**Screening crystals of space group P4/mbm for a chosen volume per atom**

We search 11 crystals of space group P4/mbm for one with a volume per atom of 16.717 Å³, within 0.200 Å³. Each candidate is calculated separately with SevenNet-0 in SevenNet.

The mean atomic mass of each candidate is already known:

```
candidate  mean atomic mass (u)
Sr2ZrSnO6                    48
MoTeO6                       40
V2Ga5                        64
Nb3B2                        60
V3B2                         35
LaB2C2                       37
Ta3B2                       113
La2InNi2                    102
Mo3B2                        62
Ga5Mo2                       77
NaNbO3                       33
```

Among crystals of space group P4/mbm, mean atomic mass and volume per atom mostly rise together: a higher mean atomic mass tends to mean a larger volume per atom. This guides our choice.

The first candidate is Sr2ZrSnO6. Its volume per atom comes out as 14.080 Å³.

Below target. Mo3B2 has a higher mean atomic mass, 62 u, and gives 11.560 Å³.

For Mo3B2, the value moved away from the target. The mean atomic mass does not explain everything, so we keep searching. Since the result is too low, the next candidate has a higher mean atomic mass: La2InNi2, at 102 u, giving 22.697 Å³.

Fitting a straight line to the last two results points to about 81 u in mean atomic mass. Among those left, Ga5Mo2 is nearest with 77 u. Its result is 16.625 Å³.

That matches 16.717 Å³. The search ends after four runs.